The volume per atom of ZrHf3O8 (Amm2) was to be brought to 11.10 Å³, within 0.02 Å³, by choosing the strain along [001] under uniaxial stress. Each run used r2SCAN in VASP 6.6.1. Runs were possible only at -2, -1, 0, +1 and +2 %.

A first calculation at 0 % returned 11.03 Å³.

It is known that stretching a crystal usually gives it more volume. Because the current value was too low, +1 % was chosen next. It gave 11.11 Å³.

As this lay within the tolerance, the search stopped here, having used two runs.